# Matching a set density: survey of crystals of space group Cmcm that contain carbon

Which of 15 crystals of space group Cmcm that contain carbon has a density of 2.910 g/cm³, within 0.400 g/cm³? Candidates are calculated one by one, using r2SCAN in VASP.

The mean atomic mass of each candidate is already known and is listed below.

| candidate | mean atomic mass (u) |
|---|---|
| Re3C | 142.7 |
| Hf3CN2 | 95.9 |
| Si3C | 24.1 |
| ScZrBC2 | 34.2 |
| C | 12.0 |
| Ta2NbC3 | 81.8 |
| Hf3AlC | 114.9 |
| Ca2AuC | 72.3 |
| YRe2GeC | 109.2 |
| YRe2SiC | 100.3 |
| BiCN2F | 53.6 |
| NiC | 35.4 |
| AgC2N3 | 29.0 |
| Sr2AuC | 96.1 |
| LaCN2F | 39.6 |

In crystals of space group Cmcm that contain carbon, earlier calculations show the density tending to be higher when the mean atomic mass is higher. Candidates are chosen with this in mind.

The first calculation, for ScZrBC2, yields 4.768 g/cm³.

Since the value is too high, the search moves to a lower mean atomic mass and takes Si3C (24.1 u), which yields 2.689 g/cm³.

That identifies the crystal sought. The search is complete after two runs.